# Searching among films that contain boron for a target ionisation energy

The aim is to find which of 14 films that contain boron has an ionisation energy of 5.4 eV, within 0.1 eV. The ionisation energy is calculated for one candidate at a time with PBEsol in Quantum ESPRESSO 7.5.

The band gap of each candidate is known from earlier calculations and is listed in the table below.

```
candidate           crystal structure                    film  band gap (eV)
BAs(110)                  zinc blende                   8.5 Å           0.37
BP(110)                   zinc blende                   9.6 Å           0.40
ZrBN2Cl(100)                    I-4m2                   7.8 Å           2.36
NaBH4(001)                   P4_2/nmc                  14.5 Å           5.82
Al5B2N7(110)                        –  11 Å, B at the surface           1.21
Al5Ga3B2N10(11-20)                  –   8 Å, B at the surface           2.22
VZn2BAs4(100)                     I-4                   5.3 Å           0.27
Al3In2B5N10(11-20)                  –  7 Å, In at the surface           0.70
AlB2N3(100)                     I-4m2                   5.4 Å           1.94
Al2B3N5(100)                       C2                   9.4 Å           3.47
B4PN3(010)                         Cm                   6.5 Å           0.77
Mg3BN3(110)                    P4/mmm                   6.5 Å           0.59
InBSbN(11-20)                    P3m1                   3.6 Å           0.70
CuBS2(110)                      I-42d                   7.0 Å           1.41
```

Among films that contain boron, a larger band gap has mostly come with a higher ionisation energy in earlier results. The search used this to decide which candidate to try.

ZrBN2Cl(100) is calculated first, with a result of 6.4 eV.

The result is above the target, so we choose a crystal with a smaller band gap, namely Mg3BN3(110) (0.59 eV). It gives 3.9 eV.

From a straight line through the last two results, the target should lie at a band gap of about 1.65 eV. CuBS2(110), at 1.41 eV, is the nearest of those left and gives 5.4 eV.

This is within the tolerance, and the search ended after three runs with this crystal.